Using PBE in VASP, candidates from 10 films that contain titanium are calculated one after another until one has a density of states near the Fermi level of 1.69 states/eV per atom, within 0.02 states/eV per atom.

For each candidate, the mean nearest-neighbour distance from earlier calculations is as follows.

```
candidate	crystal structure	film	mean nearest-neighbour distance (Å)
TiPt(100)	Pmma	11.6 Å	2.6927
Ti2O3(0001)	R-3c	4.7 Å	1.8825
TiRu(110)	CsCl type	8.7 Å	2.6004
Ti3Al2Ga(001)	–	14 Å, Al at the surface	2.7794
Ti2SnC(11-20)	P6_3/mmc	4.8 Å	2.2504
Ti2CoNiSi2(100)	Pmn2_1	3.7 Å	2.3332
TiTa(110)	CsCl type	9.3 Å	2.7237
TiCuSb(10-10)	P6_3/mmc	7.8 Å	2.6657
TiWC(11-20)	P3m1	6.0 Å	2.0607
TiRuSi(001)	Pnma	3.6 Å	2.4263
```

Earlier results for films that contain titanium show that those with a larger mean nearest-neighbour distance mostly have a higher density of states near the Fermi level. This guides the choice here.

1. First: TiRuSi(001), with a density of states near the Fermi level of 1.04 states/eV per atom.
2. The result falls short, so the search moves to a larger mean nearest-neighbour distance: TiTa(110) (2.7237 Å) yields 1.69 states/eV per atom.

This crystal is the one looked for, found after two runs.